Choosing the shear strain between [11-20] and [1-100] for a desired mean nearest-neighbour distance in NaBiO3 (R-3)

The target is a mean nearest-neighbour distance of 2.1920 Å for NaBiO3 (R-3), with a tolerance of 0.0004 Å, and the setting to be varied is the shear strain between [11-20] and [1-100]. The calculations are done with PBE+D3 in CP2K 2026.2. The calculations are possible at the settings 0, +1.8, +3.6 and +5.4 % and at no others.

The search begins at +3.6 %, where the result is 2.1862 Å. This is too low, and a single run does not show which way the setting should move, so a second run is made at +5.4 %. It gives 2.1839 Å. A linear estimate from the last two points puts the target at roughly −0.9 %. The next run is therefore made at 0 %, the nearest available setting, and gives 2.1922 Å. With this result the target of 2.1920 Å is met within the tolerance, and the search ends.

The runs discussed so far are summarised in the table below, which keeps the order in which they were performed.

\begin{tabular}{lr}
\hline
strain (\%) & mean nearest-neighbour distance (Å) \\
\hline
3.6 & 2.1862 \\
5.4 & 2.1839 \\
0 & 2.1922 \\
\hline
\end{tabular}